## Matching a required band gap within crystals of space group Pm that contain sulfur

The search covers 9 crystals of space group Pm that contain sulfur, and ends when a candidate with a band gap of 1.29 eV, within 0.06 eV, is found. Each SCAN calculation is done in VASP 6.6.1. The geometries come from an earlier relaxation with r2SCAN. For each candidate, the mean atomic mass is known in advance:

\begin{tabular}{lr}
\hline
candidate & mean atomic mass (u) \\
\hline
ZrSi4Sn3S2O14 & 35.33 \\
NaAuH2S2 & 47.68 \\
NaCuH2S2 & 25.45 \\
Zr3Si4SnS2O14 & 33.03 \\
NaAgH2S2 & 32.83 \\
Cd2Ag4GeSnS8 & 69.01 \\
NaLiH2S2 & 16.01 \\
Mg4TeS3 & 40.12 \\
Zn4TeSe2S & 72.39 \\
\hline
\end{tabular}

Among crystals of space group Pm that contain sulfur, a higher mean atomic mass has mostly gone with a smaller band gap in earlier results. The search uses this to pick the next candidate. First, Cd2Ag4GeSnS8 is calculated: 0.80 eV. The value is below the target. The next candidate has a lower mean atomic mass: NaAuH2S2, at 47.68 u, which gives 1.31 eV. This is the crystal that matches 1.29 eV, so the search finishes here.